Our goal here is a strain normal to the plane of -1.4 % for Ta6CN2 (C2/m), within 0.2 %. We vary the biaxial strain in the (001) plane and calculate each setting with PBEsol in Quantum ESPRESSO 7.5. The runs are limited to -2.4, -1.2, +1.2 and +2.4 %, and nothing in between.

We begin with +2.4 %, which gives -2.5 %. Right now we are too low. Here the physics helps: a crystal that is stretched in a plane usually gets thinner across it. That points us to +1.2 %, which gives -1.3 %. This one lands close enough to -1.4 %, inside the tolerance, and the search ends.